The question here is at which share of Ga replaced by Sc the formation energy of Ga3InO6 (R3) reaches -2.337 eV/atom, within 0.060 eV/atom. Calculations with MACE-MPA-0 in MACE 0.3.16 answer it. Keep in mind that we can only run the calculations at 0, 33.3, 66.7 and 100 %, so the answer has to be one of those settings.

At 100 %, the starting point, the result is -3.177 eV/atom. Starting at an extreme setting has a useful consequence here: the value was too low, so every remaining candidate lies on the same side. The next run used 66.7 % and returned -2.731 eV/atom. From the last two runs, a linear estimate gives about 37 %. Taking the nearest available setting, 33.3 %, the result is -2.313 eV/atom. That is close enough to -2.337 eV/atom, so no further runs were needed.